Target: a band gap of 0.343 eV for AlIn3As3P (Pm), within 0.020 eV, to be reached by adjusting the pressure. Runs use PBE in GPAW 26.7.0. The settings open to us are limited to 0, 1.5, 3, 4.5 and 6 GPa.

At 0 GPa the result is 0.197 eV. 3 GPa comes next, because the first run, made at an extreme setting, gave too low a value and left settings on one side only. Result: 0.457 eV.

Drawing a straight line through the last two results puts the target near 1.7 GPa. Next run at 1.5 GPa, the nearest available, gives 0.333 eV. Close enough to 0.343 eV, and the search stops here.